**Share of Sc replaced by Hf as a handle on the lattice parameter c of Sc2AlGa (Cmmm)**

At which share of Sc replaced by Hf does the lattice parameter c of Sc2AlGa (Cmmm) reach 3.161 Å, to within 0.007 Å? We answer this with PBE calculations in GPAW. The set of possible settings is limited to 0, 25, 50, 75 and 100 %.

The search begins with a run at 75 %, which gives 3.030 Å. We are below the target and cannot yet tell which way to move, so we run at 50 %. The result is 3.065 Å. That moved toward the target but not far enough. The next run, at 25 %, gives 3.089 Å. The step helped but did not go far enough. At 0 %, further along, the result is 3.160 Å. That meets the target: at 0 %, the result is 3.160 Å, after four runs in all.